## Adjustment of biaxial strain in the (0001) plane to reach a set Fermi velocity for MoN (NiAs type)

Calculations with PBEsol in GPAW 26.7.0 were used to find at which biaxial strain in the (0001) plane the Fermi velocity of MoN (NiAs type) came to 6.764 ×10⁵ m/s, within 0.010 ×10⁵ m/s. The available settings were limited to -2, -1, 0, +1 and +2 %, and no runs were made at other values.

Starting at 0 %, the calculation returned 6.998 ×10⁵ m/s. Because the value was too high and the direction of change was not yet known, −1 % was tried next, with a result of 7.053 ×10⁵ m/s.

The result had moved away from the target. A run on the opposite side, at +1 %, gave 6.903 ×10⁵ m/s. A straight line through the last two runs reached the target at about +2.9 %. The nearest available setting, +2 %, gave 6.770 ×10⁵ m/s. This met the tolerance, and the search stopped after four runs.